At which share of Ga replaced by Al does the density of GaInSe2 (Cm) reach 5.207 g/cm³? A deviation of 0.030 g/cm³ is allowed. The runs use PBE+D3(BJ) in the unnamed code. The settings at which a calculation may be performed are restricted to 0, 33.3, 66.7 and 100 %.

The first run is at 66.7 %. It gives 5.478 g/cm³. This is too high. One run does not show which way to go. So the second run is at 100 %. It gives 5.213 g/cm³. The target is 5.207 g/cm³, and this is within the tolerance. We stop here.